Goal: among 13 crystals that contain magnesium, find one whose effective electron mass is 1.385 mₑ within 0.010 mₑ. Method: PBE calculations in SIESTA, one candidate after another. The structures used here are not relaxed with the same method. They were relaxed earlier with r2SCAN. Earlier calculations give the minimum direct gap of each candidate, as listed below.

| candidate | structure | minimum direct gap (eV) |
|---|---|---|
| Mg3Zn2Cd3O8 | Pmm2 | 1.135 |
| Mg5ZnTe6 | P31m | 2.306 |
| MgHfCdGeO6 | R3 | 3.075 |
| MgCdGeSnO6 | R3 | 1.633 |
| Mg3Zn3SeS5 | P3m1 | 2.092 |
| Mg2TiGeO6 | R3 | 3.301 |
| Mg4ZnCdO6 | Pm | 2.521 |
| MgZrCdGeO6 | R3 | 3.144 |
| Mg2GeSnO6 | R3 | 2.673 |
| MgZnO2 | Pmmn | 2.361 |
| MgGeN2 | R-3m | 2.866 |
| Mg2ScNbO6 | P4/mmm | 1.742 |
| MgGe2SnN4 | Cm | 1.467 |

To decide which candidate to try, we use what is known about crystals that contain magnesium. Earlier results show that those with a larger minimum direct gap mostly have a larger effective electron mass.

1. We start with MgHfCdGeO6, which gives 0.327 mₑ.
2. To raise the result, we choose a larger minimum direct gap. The candidate Mg2TiGeO6 (3.301 eV) gives 1.380 mₑ.

This result is within the tolerance, so this is the crystal being sought.